Goal: find which of 14 crystals of space group P3m1 has a minimum direct gap of 1.508 eV, within 0.080 eV. Candidates are calculated one at a time with LDA in FLEUR. Before these calculations, all structures had been relaxed with r2SCAN. The candidates and their known mean atomic masses are listed below.

| candidate | mean atomic mass (u) |
|---|---|
| Zn2SeS | 60 |
| Ge3TeSeS | 76 |
| YAlAs2 | 66 |
| MgZn2O3 | 34 |
| YGaN2 | 47 |
| AlAgO2 | 42 |
| YAlN2 | 36 |
| AlGaInP3 | 51 |
| Mg3CdTeS3 | 51 |
| GaInP2 | 62 |
| YAlP2 | 44 |
| GaAlN2 | 31 |
| AlGaTlP3 | 66 |
| Zn2CdSeS2 | 64 |

For crystals of space group P3m1, earlier results link a higher mean atomic mass mostly to a smaller minimum direct gap. The next candidate is chosen accordingly. Run 1, GaInP2: 0.450 eV. Below target. The next candidate, YAlP2, has a lower mean atomic mass of 44 u and gives 1.495 eV. With the target, 1.508 eV, met, this is the crystal sought. The search ends after two runs.